Our question is which of 13 films that contain tantalum has a density of states near the Fermi level equal to 0.991 states/eV per atom, within a tolerance of 0.030 states/eV per atom. We answer it by calculating one candidate at a time, with PBEsol in VASP 6.6.1. The table below lists the mean nearest-neighbour distance of each candidate, as known from earlier calculations.

```
candidate	crystal structure	film	mean nearest-neighbour distance (Å)
ScTaAlGa(110)	Pmm2	4.7 Å	2.731
TaWO4(110)	I4_1md	9.8 Å	1.954
TaMoN2(100)	Imm2	4.3 Å	2.098
TaMoC2(11-20)	P-6m2	7.4 Å	2.101
TaB(001)	Cmcm	4.7 Å	2.065
Ta2W(100)	Fmmm	8.1 Å	2.643
Ta2MoCN2(010)	Amm2	13.6 Å	2.030
TaNbAsP(010)	Imm2	10.2 Å	2.512
Ta2AlC(11-20)	R-3m	6.2 Å	2.283
TaPtSi2(100)	Pmn2_1	5.2 Å	2.450
TaC(110)	zinc blende	10.2 Å	2.038
TaAlNiRu(110)	P4mm	4.2 Å	2.477
BaTaS3(10-10)	P6_3/mmc	17.7 Å	2.630
```

For films that contain tantalum, earlier results suggest a simple rule: where the mean nearest-neighbour distance is larger, the density of states near the Fermi level is mostly higher as well. We let this rule guide the search. We begin with TaAlNiRu(110). Its density of states near the Fermi level comes out as 0.727 states/eV per atom. The result lies below the target. We therefore turn to ScTaAlGa(110), which has a larger mean nearest-neighbour distance of 2.731 Å, and obtain 0.999 states/eV per atom. With this result we have found the crystal we were looking for, and no further candidates need to be examined.